The question was which biaxial strain in the (010) plane brings the volume per atom of ZnSiN2 (Pna2_1) to 10.62 Å³, give or take 0.02 Å³. I answered it with r2SCAN runs in GPAW. Keep in mind that the settings are limited to 0, +0.8, +1.6 and +2.4 %.

At 0 %, the result was 10.29 Å³. So far the value is too low. Since stretching a crystal usually gives it more volume, the next setting should be +1.6 %. It gives 10.51 Å³.

Drawing a straight line through the last two points gives about +2.40 %. The closest I could run was +2.4 %, which gave 10.63 Å³. This lies within the tolerance of the target. The search took three runs.